At what biaxial strain in the (001) plane does the volume per atom of Fe6CoNi5 (P4/mmm) reach 11.63 Å³, to within 0.01 Å³? We answer this with calculations using MACE-MPA-0 in MACE. Only the settings 0, +1, +2 and +3 % are open to calculation, and no values in between can be tried.

Starting at 0 %, we find 11.42 Å³.

So far the value is too low. Physics gives a clear hint here: stretching a crystal usually gives it more volume. Following that hint, we move to +2 % and obtain 11.63 Å³. This meets the tolerance, and no further runs are needed.